For Al2AsP (R3m), the pressure is sought that gives a minimum direct gap of 2.031 eV to within 0.005 eV. Each setting is evaluated with PBEsol in VASP. Calculations are available only at 0, 1.5, 3 and 6 GPa, so the question can be answered only for these settings.

The first run, at 0 GPa, gives 2.123 eV. Because the opening run at the extreme end of the range already produced a value above the target, the search could move in one direction only. At 3 GPa the result was 2.075 eV. According to a linear estimate from the last two runs, the target lies at about 5.8 GPa. A run at the nearest available setting, 6 GPa, gives 2.029 eV. The result is close enough to the target value of 2.031 eV, so the search ends after three runs.